Which of these 15 crystals that contain molybdenum has a formation energy of -0.624 eV/atom, within 0.100 eV/atom? I calculated the formation energy with LDA in VASP, one candidate at a time.

The table below gives the mean nearest-neighbour distance of each candidate, taken from earlier calculations.

| candidate | structure | mean nearest-neighbour distance (Å) |
|---|---|---|
| NiMo3 | Pm-3n | 2.4718 |
| Ca2WMoO8 | I-4 | 1.8853 |
| TaMoC2 | P-3m1 | 2.2062 |
| WMoSi2Ge2 | P4mm | 2.6083 |
| RbMo2O6 | Fd-3m | 2.0506 |
| TaMo4 | I4/m | 2.7089 |
| HfMoO5 | Pm | 1.8650 |
| MoP | WC type | 2.4304 |
| TaNbWMo3 | Cmm2 | 2.7138 |
| Mn3PdIrMo3 | Pm | 2.5131 |
| Mn2MoSnO7 | Cm | 1.8835 |
| Ta2MoCN2 | Amm2 | 2.0431 |
| Cu5Mo | R-3c | 2.5156 |
| WMo3 | P2/m | 2.6998 |
| Ti2TaMoSi4 | Pmm2 | 2.5886 |

Earlier results for crystals that contain molybdenum show that those with a larger mean nearest-neighbour distance mostly have a higher formation energy. I used this to guide the choice.

1. The first candidate is Cu5Mo, and its formation energy comes out as 0.295 eV/atom.
2. Above the target, so I went to a smaller mean nearest-neighbour distance. TaMoC2 (2.2062 Å) gives -0.112 eV/atom.
3. Since the result is above the target, I picked RbMo2O6, with a smaller mean nearest-neighbour distance of 2.0506 Å. Its result is -2.354 eV/atom.

After three runs, the search ends without a match. Going by the results so far and the rule I used to pick candidates, the crystal I am after should have a mean nearest-neighbour distance between 2.0506 Å and 2.2062 Å, but none of the untried candidates falls in that range. The closest I got was TaMoC2, at -0.112 eV/atom.